## Screening crystals that contain cadmium by band gap

The target is a band gap of 0.85 eV, within 0.04 eV, among 10 crystals that contain cadmium. Each candidate's band gap is calculated in turn with rev-vdW-DF2 in CP2K. The formation energy for each candidate, from earlier calculations:

```json
[
  {"candidate": "CdS", "structure": "P6_3mc", "formation energy (eV/atom)": -0.721},
  {"candidate": "CdS", "structure": "P3_221", "formation energy (eV/atom)": -0.680},
  {"candidate": "Cd7Se5S2", "structure": "R3m", "formation energy (eV/atom)": -0.617},
  {"candidate": "Mg3CdSe4", "structure": "P-43m", "formation energy (eV/atom)": -1.045},
  {"candidate": "ZnCdHg2Te4", "structure": "Pmm2", "formation energy (eV/atom)": -0.224},
  {"candidate": "ZnCd3S4", "structure": "P3m1", "formation energy (eV/atom)": -0.768},
  {"candidate": "Cd6TeSe2S3", "structure": "P3m1", "formation energy (eV/atom)": -0.603},
  {"candidate": "Cd3TeSeS", "structure": "Imm2", "formation energy (eV/atom)": -0.525},
  {"candidate": "Cd5PbSe3S3", "structure": "P3m1", "formation energy (eV/atom)": -0.611},
  {"candidate": "Cd4Hg2Te4SeS", "structure": "C2", "formation energy (eV/atom)": -0.406}
]
```

Among crystals that contain cadmium, a higher formation energy has mostly gone with a smaller band gap in earlier results. That guided the choice here. First candidate: Cd4Hg2Te4SeS, giving 0.00 eV. That is too low, so the next candidate has a lower formation energy: CdS (P6_3mc), at -0.721 eV/atom. It gives 0.88 eV. So this crystal is the one that was wanted, and no further candidates need to be checked.